Goal: find one of 13 crystals of four elements with a formation energy of -3.4737 eV/atom, within 0.1000 eV/atom. Candidates are calculated one by one with MACE-MPA-0 in MACE.

For each candidate, the mean nearest-neighbour distance is known from earlier calculations. The table shows these values.

```
candidate          mean nearest-neighbour distance (Å)
LaScTa2O8 (I-4)                                 1.9714
ZrPtSiP (P4/nmm)                                2.6237
BaCaHf2O6 (P4mm)                                2.1778
LuYAl2O6 (P-3m1)                                1.9403
LaYGe2O7 (C2)                                   1.8690
Al2Cu2SeS3 (C2)                                 2.3106
AlGaAsP (R3m)                                   2.4093
CoNiPd2Si4 (Pm)                                 2.3349
Al5SbAsP3 (P1)                                  2.4142
CoPtSeS (P-6m2)                                 2.4853
MnFeNiPt (P4/mmm)                               2.5720
Ti3VCN3 (Amm2)                                  2.0803
LaGdCuO4 (Cmcm)                                 2.1692
```

The search relies on a rule for crystals of four elements. From earlier results, those with a larger mean nearest-neighbour distance mostly show a higher formation energy.

The search begins with MnFeNiPt, which gives -0.1590 eV/atom.

Too high. We pick a candidate with a smaller mean nearest-neighbour distance, LaScTa2O8 (1.9714 Å). The result is -3.3022 eV/atom.

Linear estimate: a mean nearest-neighbour distance of about 1.9386 Å. Nearest remaining candidate: LuYAl2O6 (1.9403 Å). Result: -3.4282 eV/atom.

The search is complete. This is the crystal it was looking for.